To find the biaxial strain in the (0001) plane that brings the density of CuH (wurtzite) to 6.99 g/cm³ (within 0.01 g/cm³), I ran a series of SevenNet-l3i5+D3(BJ) calculations with SevenNet. You can't pick an arbitrary value here. Runs are possible only at -2.4, -1.2, 0, +1.2 and +2.4 %.

Starting at -1.2 %, the run gives 7.05 g/cm³.

The value so far is too high. Since stretching a crystal usually lowers its density, the next setting to try is 0 %, and that gives 7.03 g/cm³.

From the last two results, a straight line hits the target at roughly +2.4 %. The nearest setting, +2.4 %, gives 6.95 g/cm³.

Drawing a straight line through the last two points puts the target near +1.2 %. The closest setting I can use is +1.2 %, and it gives 7.00 g/cm³.

The result is within the tolerance around the target, which ends the search after four runs.